Goal: find the thickness of a film with (110) faces that brings the mean nearest-neighbour distance of NiAg (CsCl type) to 2.5668 Å within 0.0004 Å, using PBEsol calculations in VASP. I can run the calculation at 4.2, 8.5, 12.7 and 17 Å and at no other setting.

The first run, at 17 Å, gives 2.5679 Å. The first run was at the end of the setting range, and its value was too high. With only one direction left, I moved to 8.5 Å, which gave 2.5635 Å. Somewhere between 8.5 Å and 17 Å the result should pass the target. At 12.7 Å, inside that range, I get 2.5670 Å. That is within tolerance, so I stopped there.

For reference, I have collected all runs in the table that follows, in the order in which they were made.

```
thickness (Å)  mean nearest-neighbour distance (Å)
17                                          2.5679
8.5                                         2.5635
12.7                                        2.5670
```